We look for an ionisation energy of 6.127 eV, within 0.050 eV, among 11 films that contain tellurium. Each candidate is calculated separately. The method is r2SCAN, the program GPAW. The atomic positions and cells had been relaxed with PBEsol before these runs. We already have the band gap for all candidates from earlier calculations. They are listed below.

```
candidate,crystal structure,film,band gap (eV)
Ge3Pb2Te5(11-20),–,"10 Å, Pb at the surface",0.3
PtTeSe(11-20),P3m1,3.9 Å,0.5
Zn2TeSe(110),–,"8 Å, Te at the surface",2.2
ZnCdTe2(110),I-42d,11.1 Å,2.0
Li2In2TeS3(11-20),–,"8 Å, Te at the surface",2.3
NaLiGa2Te4(100),I-4,6.8 Å,1.6
CdSnTeSe(11-20),R3m,8.5 Å,0.8
Cd4HgTe5(100),Imm2,6.9 Å,1.7
SnPb2TeSe2(100),Immm,4.3 Å,0.7
ZnTe(110),zinc blende,17.2 Å,2.2
Os3Te2Se4(001),–,"9 Å, Te at the surface",0.3
```

Earlier results for films that contain tellurium show a pattern. Those with a larger band gap mostly have a higher ionisation energy. We use this to choose the next candidate.

Our first choice is Os3Te2Se4(001). The calculated ionisation energy is 4.676 eV. This is too low. So we pick a crystal with a larger band gap: Zn2TeSe(110), with 2.2 eV. It gives 5.253 eV. The value is below the target. Next comes Li2In2TeS3(11-20), whose band gap is larger at 2.3 eV. The result is 6.096 eV. This crystal meets the target of 6.127 eV. The search ends after three runs.